The aim here is to find the pressure at which GaCuO2 (R-3m) has an electronic permittivity of 6.13, within 0.01. The electronic permittivity was calculated with PBEsol in the unnamed code. Only the settings 0, 2.5, 5, 7.5 and 10 GPa are accessible in these calculations.

At 0 GPa, the first calculation yields 6.04. Because the first run was made at an extreme setting and its value came out too low, the search can move in one direction only. With 5 GPa, the result is 6.10. A straight line through the last two runs reaches the target at about 7.5 GPa. The nearest available setting is 7.5 GPa, which gives 6.13. This is within the tolerance of the target, and the search ends here.